## Adjustment of the strain along [0001] under uniaxial stress for a chosen uniaxial stress of LiTaO3 (R3c)

The question here is at which strain along [0001] under uniaxial stress the uniaxial stress of LiTaO3 (R3c) reaches 1.93 GPa, within 0.40 GPa. I answered it with PBEsol calculations in the unnamed plane-wave code. Only a fixed set of settings could be run, namely -1.6, -0.8, +0.8 and +1.6 %.

A first run at -0.8 % resulted in -1.78 GPa. It is known that more stretching needs more tensile stress. Because the current value was too low, this pointed to +0.8 % as the next setting, and the run there gave 1.78 GPa. The run at +0.8 % gave 1.78 GPa, which meets the target of 1.93 GPa.